A search was made among 12 crystals that contain vanadium for a formation energy of -0.5332 eV/atom, within 0.0400 eV/atom, with each candidate calculated in turn using PET-MAD-S 1.6 in UPET. For each candidate, the mean nearest-neighbour distance obtained in earlier calculations is listed in the table that follows.

| candidate | mean nearest-neighbour distance (Å) |
|---|---|
| V3WP4 (P-3m1) | 2.393 |
| HfTiTaVSi8 (Cm) | 2.479 |
| Nb2V2CN3 (Cmmm) | 2.110 |
| V3Sb (Pm-3n) | 2.525 |
| TaVW2 (Pmmm) | 2.737 |
| VPdGe (P4/nmm) | 2.556 |
| NbVPC (P-6m2) | 2.233 |
| VW2SiGe5 (Cm) | 2.624 |
| VS (Pnma) | 2.310 |
| Ti2V2CN3 (Pmm2) | 2.064 |
| V3ZnCu3Pd (P4mm) | 2.585 |
| TaVN (P4/nmm) | 2.125 |

The choice of candidates was guided by earlier results for crystals that contain vanadium, in which the formation energy was mostly higher where the mean nearest-neighbour distance was larger.

1. The first candidate was TaVW2, whose formation energy came out as -0.0974 eV/atom.
2. The value lay above the target, so the search moved to a smaller mean nearest-neighbour distance. For V3Sb, with 2.525 Å, the calculation gave -0.2599 eV/atom.
3. A linear estimate based on the last two results gave a mean nearest-neighbour distance of about 2.168 Å. The candidate TaVN, with 2.125 Å, was closest and resulted in -1.0110 eV/atom.
4. A straight line through the last two results put the target at a mean nearest-neighbour distance of about 2.379 Å. Of the candidates left, V3WP4 came nearest, at 2.393 Å, and it gave -0.7740 eV/atom.
5. The value lay below the target, so the search moved to a larger mean nearest-neighbour distance. For HfTiTaVSi8, with 2.479 Å, the calculation gave -0.4160 eV/atom.

After five runs, the search was closed without a result. The rule that guided it, applied to the values already obtained, called for a mean nearest-neighbour distance between 2.393 Å and 2.479 Å. No candidate that remained untried fell within these bounds, and the nearest value found was -0.4160 eV/atom, for HfTiTaVSi8.